The effective electron mass is to be 0.466 mₑ, within 0.010 mₑ, for one of 11 crystals of space group P3m1. Candidates are calculated singly with PBE+D3, using GPAW 26.7.0. The geometries used here come from relaxations with PBE.

The candidates and their minimum direct gaps, as found in earlier calculations, are given in the table.

```
candidate	minimum direct gap (eV)
MgZnCdTe3	0.903
ZnCd2TeSe2	0.526
CuAgCl2	0.325
Si5SnC6	2.538
Mg2Zn3CdO6	1.211
Zn2Be2SeS3	2.029
LiCuCl2	1.431
MgCd2TeSe2	0.690
Al2Ga3InN6	1.068
MgZnSe2	1.562
Ca2Zn2SeS3	1.572
```

Earlier results suggest that, for crystals of space group P3m1, a larger minimum direct gap usually comes with a larger effective electron mass, so we choose accordingly. Starting with MgCd2TeSe2, the calculated effective electron mass is 0.087 mₑ. Too low, so Zn2Be2SeS3 is tried next, with its larger minimum direct gap of 2.029 eV. Result: 0.230 mₑ. Since the value falls short of the target, we choose a larger minimum direct gap: Si5SnC6 (2.538 eV), which gives 0.466 mₑ. This is the crystal we were looking for, so the search ends here.